This search goes through 12 crystals that contain selenium to find one with a mean nearest-neighbour distance of 1.90 Å within 0.02 Å. The calculations use PBEsol in SIESTA, one crystal at a time.

Known values of the mean atomic mass for the candidates are collected in this table.

```
candidate     structure  mean atomic mass (u)
Sn4TeSeS6           R3m                  72.8
Ni2Pd2Te2SeS       P3m1                  87.1
CoCu2PbSe4        I-42m                  88.6
GaCu2BSe4           I-4                  65.4
Sc2Ge2Te4Se          Cm                  91.6
CaMgW2Se8           I-4                  88.7
SrAg2Se2          P-3m1                  92.3
ZnCu2SnSe3S          P1                  72.5
CdSn3Te3Se         Pmmm                 116.3
ZnSeO4            F-43m                  34.7
NaMo6Se8            R-3                  82.0
InSe             I4/mcm                  96.9
```

Since earlier results for crystals that contain selenium show that a higher mean atomic mass mostly goes with a larger mean nearest-neighbour distance, the mean atomic mass serves as a guide in this search.

The first candidate is ZnCu2SnSe3S, and its mean nearest-neighbour distance comes out as 2.36 Å. This is too high, so a crystal with a lower mean atomic mass is next: ZnSeO4, whose mean atomic mass is 34.7 u. It gives 1.91 Å. This crystal is the one sought, and the search ends with two runs in total.